## Choice of pressure to reach a specified lattice parameter c for W2Mo5 (C2/m)

The aim is to find the pressure at which the lattice parameter c of W2Mo5 (C2/m) reaches 5.224 Å, to within 0.002 Å. This is answered with EAM calculations in LAMMPS 22 Jul 2025. Calculations can be run only at the following settings: 0, 2.5, 5 and 7.5 GPa.

At 0 GPa, the starting point, the result is 5.238 Å. The value so far is too high. Since pressure usually shortens the lattice parameters, the next setting lies on the side this indicates, and 5 GPa gives 5.209 Å. On a linear estimate from the two most recent runs, the target lies near 2.4 GPa. A run at 2.5 GPa, the nearest available setting, gives 5.224 Å. This falls within tolerance, so the search is complete after three runs.